## The biaxial strain in the (001) plane needed for a given effective hole mass of HfTiAl4O10 (Amm2)

The aim is an effective hole mass of 0.994 mₑ for HfTiAl4O10 (Amm2), within 0.009 mₑ, by changing the biaxial strain in the (001) plane. Each setting was calculated with LAK, using VASP 6.6.1. Before these calculations, the structures were relaxed with r2SCAN, which is a different method from the one used for the values here. Since the calculations can only be done at -2.4, -1.2, 0, +1.2 and +2.4 %, the question really comes down to which of these settings gets closest.

A first run at 0 % gives 1.081 mₑ. That lies above the target, and from one run there is no way to know the right direction. So I checked -1.2 %, and it gives 1.033 mₑ. From the last two runs, a linear estimate gives about -2.2 %. Taking the nearest available setting, -2.4 %, the result is 0.999 mₑ. Since this is within the tolerance, the search is finished, with three runs in total.